This entry identifies which of 10 crystals of space group P2_1/c has a volume per atom of 19.84 Å³, within 0.20 Å³. It calculates the volume per atom for one candidate at a time with PBEsol in the unnamed code.

The following table lists the mean atomic mass of each candidate, which is already known.

```
candidate  mean atomic mass (u)
MgSiO3                    20.08
CO2                       14.67
SnO2                      50.24
ZrS2                      51.78
CaBeO4                    18.85
MoO3                      35.99
ScAl2InO6                 30.97
ScAl2BiO6                 40.39
SiO2                      20.03
GeO2                      34.88
```

For crystals of space group P2_1/c, earlier results link a higher mean atomic mass to a larger volume per atom in most cases. The choice of the next candidate follows this trend. The first candidate is SiO2. Its volume per atom is 13.02 Å³. The result falls short of the target. The search moves to a higher mean atomic mass and takes SnO2 (50.24 u), which gives 13.91 Å³. The value is too low, so ZrS2, with a higher mean atomic mass of 51.78 u, comes next and gives 19.87 Å³. This matches the target of 19.84 Å³, and the search ends after three runs.